## Finding the strain along [001] under uniaxial stress that gives LiInO2 (I4_1/amd) the wanted density

Goal: find the strain along [001] under uniaxial stress that brings the density of LiInO2 (I4_1/amd) to 5.83 g/cm³ within 0.01 g/cm³, using PET-OMAD-S calculations in UPET. My runs are limited to -2, -1, 0, +1 and +2 %.

At -2 % the result is 5.90 g/cm³.

Status: the value is too high. From physics, stretching a crystal usually lowers its density. I therefore ran 0 % next, which returned 5.83 g/cm³. The result is within tolerance of the target, so no further runs are needed. Total: two runs.